To establish the biaxial strain in the (0001) plane that gives TiCrO3 (R32) a mean nearest-neighbour distance of 1.9994 Å, within 0.0010 Å, a series of PBE calculations is run in Quantum ESPRESSO. Calculations are available only at 0, +1, +2 and +3 %.

Initially, a run is made at 0 %. It returns 1.9914 Å. So far the result is too low. It is known that stretching a crystal usually moves its atoms apart. The search therefore moves to +1 %, and the result there is 1.9997 Å. With this result inside the tolerance, the search is complete after two runs. By interpolation between the runs, the exact target of 1.9994 Å would correspond to about +0.96 %.